### Matching a target mean nearest-neighbour distance within a set of crystals of four elements

Calculations with PBE in the unnamed code, performed for one candidate at a time, were used to find which of 14 crystals of four elements has a mean nearest-neighbour distance of 2.6228 Å, within 0.0300 Å. Each candidate's mean atomic mass, known in advance, appears in the table below.

```
candidate     structure  mean atomic mass (u)
Ta2CrWN2           P4mm                104.29
LiZr4CuS8         F-43m                 49.42
AlGaInAs3          Imm2                 72.72
GaInSbAs3          P3m1                 88.51
InCuPI       I2_12_12_1                 84.06
MgZn2Cd3O6         P3m1                 49.02
In6CoCu2Pd3        P2/m                 99.52
HfTi2WO8           Cmm2                 48.84
ZrTaIr2Si2       Pmn2_1                118.80
VCrCd2Pt2            Cm                119.65
ZnCd3Te2Se2        P3m1                101.97
MnZnNiO4           Imma                 34.72
Ta2NbAsO10           Pm                 49.27
NaLaTi2O6        P4/mmm                 35.36
```

Guided by earlier results for crystals of four elements, candidates were chosen on the basis that a higher mean atomic mass mostly goes with a larger mean nearest-neighbour distance among them.

1. The first candidate, AlGaInAs3, gives a mean nearest-neighbour distance of 2.5220 Å.
2. Next, InCuPI was chosen for its higher mean atomic mass of 84.06 u, since the previous value was too low. It yields 2.4698 Å.
3. This step, to InCuPI, went against the rule of thumb, indicating that the mean atomic mass alone does not decide. The search was continued. Being too low, the value calls for a higher mean atomic mass. For In6CoCu2Pd3, with 99.52 u, the result is 2.7010 Å.
4. Assuming a linear relation between the last two points, the target corresponds to a mean atomic mass of roughly 94.29 u. Among the candidates left, GaInSbAs3 is closest at 88.51 u, and it yields 2.6278 Å.

After four runs, GaInSbAs3 gives 2.6278 Å, which meets the target of 2.6228 Å.